The question is which of 14 crystals of space group R-3m that contain phosphorus has a density of 3.591 g/cm³, within 0.100 g/cm³. The density was calculated for one candidate at a time, with PET-OMat-S in UPET. The mean atomic mass of each candidate is already known and is listed below.

| candidate | mean atomic mass (u) |
|---|---|
| Al2Ni3P | 43.5 |
| Zr2PN | 56.9 |
| Cu6AsP3 | 54.9 |
| Al2AsP | 40.0 |
| In2AsP | 83.9 |
| Ga2AsP | 61.3 |
| GdYP2 | 77.0 |
| YInP2 | 66.4 |
| CaGa2P2 | 48.3 |
| MgGeP2 | 39.7 |
| AlP | 29.0 |
| NbAgP2 | 65.7 |
| BP | 20.9 |
| Ba2PBr | 96.4 |

For crystals of space group R-3m that contain phosphorus, previous results indicate that the mean atomic mass and the density tend to rise together: where the mean atomic mass is higher, the density is mostly higher as well. This informs the order of candidates. Starting with Al2AsP, the result is 3.802 g/cm³. The value is too high. Moving to a lower mean atomic mass, the next candidate was MgGeP2, with 39.7 u, and it gave 3.646 g/cm³. That matches the target of 3.591 g/cm³, so this crystal is the one looked for.